Among 11 crystals that contain silver, which one has a band gap of 0.6 eV, within 0.1 eV? I find out with vdW-DF3-opt2 calculations in Quantum ESPRESSO 7.5, one crystal at a time.

From earlier calculations I already know the formation energy of every candidate:

```
candidate     structure  formation energy (eV/atom)
GaCd2AgS4         I-42m                       -0.65
Zn2GaAgS4         I-42m                       -0.73
BeAg2GeS4         I-42m                       -0.48
AgPd2Sn          P4/mmm                       -0.30
BeAg2SnS4         I-42m                       -0.50
BeAg2PbS4         I-42m                       -0.40
GaCd2AgSe2S2       Fmm2                       -0.58
GaCd2AgSe4        I-42m                       -0.51
HfBeAg2S4         I-42m                       -0.85
AgGaS2            I-42d                       -0.58
AlAgHg2Se4        I-42m                       -0.39
```

To pick candidates, I rely on what earlier results show for crystals that contain silver: those with a higher formation energy mostly have a smaller band gap.

Starting with AlAgHg2Se4, I find 0.0 eV. Too low. The next candidate should have a lower formation energy, so I pick GaCd2AgSe2S2 (-0.58 eV/atom), which gives 0.6 eV. With this result I have found the crystal I was looking for.